**Finding the biaxial strain in the (0001) plane that gives RbYb2TlSe2S2 (R3m) the volume per atom we want**

Our task is to find the biaxial strain in the (0001) plane at which RbYb2TlSe2S2 (R3m) has a volume per atom of 27.293 Å³, within 0.070 Å³. We shall do this by running PET-OMat-S calculations in UPET. Runs are possible at -3.6, -2.4, -1.2 and 0 %, and at no other settings in between or beyond these.

We begin at 0 %, which gives 27.777 Å³. With the value currently too high, we can use the fact that stretching a crystal usually gives it more volume. This points us to −1.2 %, which gives 27.320 Å³. The result is close enough to the target value of 27.293 Å³, so no further runs are needed.